Finding the biaxial strain in the (0001) plane that gives La3AgGeS7 (P6_3) a set in-plane stress

We want the biaxial strain in the (0001) plane at which the in-plane stress of La3AgGeS7 (P6_3) reaches −0.948 GPa, within 0.200 GPa. r2SCAN calculations in VASP answer this. We restrict the search to the settings we can compute, which are -2, -1, +1 and +2 %.

At +1 % the calculation gives 1.010 GPa. Physics points the way here: more stretching needs more tensile stress. With the value too high, we pick −2 %. The result is −2.009 GPa.

Fit a straight line to the last two points. It predicts the target at about −0.9 %. At −1 %, the nearest setting, we obtain −1.035 GPa. We are within the tolerance now, and the search stops after three runs.